To find the biaxial strain in the (001) plane that brings the mean nearest-neighbour distance of Al2NiRu (P4/mmm) to 2.5853 Å (within 0.0020 Å), I ran a series of PBE calculations with GPAW. You can't pick an arbitrary value here. Runs are possible only at 0, +1, +2 and +3 %.

At 0 % the result is 2.5623 Å. The value so far is too low. Since stretching a crystal usually moves its atoms apart, the next setting to try is +1 %, and that gives 2.5739 Å. Fitting a straight line to the last two runs suggests +2.0 %. The closest setting on offer is +2 %, and the result is 2.5856 Å. That meets the target within the tolerance, and the search ends here.